### CuO (P4_2/mmc): strain along [001] under uniaxial stress required for a given uniaxial stress

Target: a uniaxial stress of 3.18 GPa within 0.30 GPa for CuO (P4_2/mmc). Variable: strain along [001] under uniaxial stress. Calculations: PET-OMAD-S, UPET. Given: calculations can be carried out at -1.5, -0.75, +0.75 and +1.5 % and at no intermediate or further setting.

The first run is at +0.75 % and gives 1.49 GPa.

Result so far: too low. Known relation: more stretching needs more tensile stress. Next setting accordingly: +1.5 %. Value: 2.99 GPa. The result lies within the tolerance around the target 3.18 GPa. The search stops after two runs.